The task is to find the share of Ru replaced by Ir that brings the lattice parameter b of Ru (hcp) to 4.678 Å, within 0.002 Å, using PBEsol in the unnamed plane-wave code. Before guessing, remember that the setting can only be 0, 25, 50, 75 and 100 %, because those are the runs we are able to do.

Starting with 50 %, the result is 4.700 Å.

Since the value is above the target and one run doesn't show the direction, we add a second run at 0 %, which gives 4.659 Å.

Put a straight line through the last two results and it crosses the target around 23 %. The closest setting on offer is 25 %, which gives 4.679 Å.

So we are within the tolerance of the target and can stop here.